At which share of Cl replaced by Br does the transverse speed of sound of KCl (rock salt) reach 1.883 km/s, within 0.030 km/s? We answer this with calculations using PET-OMAD-S in UPET 0.3.1. The available settings are 0, 25, 50, 75 and 100 %. Values between them cannot be run.

Starting at 100 %, the calculation gives 1.670 km/s.

The result of the first run, made at the edge of the range of settings, was below the target. This leaves settings on one side only. Of these, 50 % is run next, with the result 1.887 km/s.

The value is close enough to the target of 1.883 km/s, so no further run is needed.